Which of 15 crystals of three elements has a maximum zone-centre phonon frequency without LO shift of 345.8 cm⁻¹, within 20.0 cm⁻¹? To answer this, the candidates are calculated one at a time with MACE-MPA-0 in MACE.

For each candidate, the mean nearest-neighbour distance is already known from earlier calculations. The following table gives these values.

```
candidate  structure  mean nearest-neighbour distance (Å)
Y4GaN5          R-3m                                2.381
Li2ZnO2       P2_1/c                                1.934
GaAlSb2        P-4m2                                2.685
Cr2MoO9         Cmmm                                1.852
VMnBe           Ama2                                2.339
Zn3Cu2O5         R3m                                1.986
CoNiCu2         Cmmm                                2.488
Si3CO8          C2/m                                1.652
Mg3Ni3P4       P-43m                                2.363
ZrVCu6          Pmm2                                2.578
Al2GaPt2        P3m1                                2.531
AlGaS3          R-3c                                2.274
Co8Si7Ge          R3                                2.318
Zn2SeO          P3m1                                2.154
BaAlGe         P-6m2                                2.894
```

For crystals of three elements, a larger mean nearest-neighbour distance mostly goes with a lower maximum zone-centre phonon frequency without LO shift. The search uses this as a guide. Zn3Cu2O5 is the first candidate. Its maximum zone-centre phonon frequency without LO shift is 501.9 cm⁻¹. This is too high. So the next candidate should have a larger mean nearest-neighbour distance. It is AlGaS3, with a mean nearest-neighbour distance of 2.274 Å. It gives 383.6 cm⁻¹. On a straight line through the last two points, the target lies at a mean nearest-neighbour distance of about 2.366 Å. Mg3Ni3P4, with 2.363 Å, is nearest among those left. Its result is 334.4 cm⁻¹. This is the crystal that was looked for. The search ends here.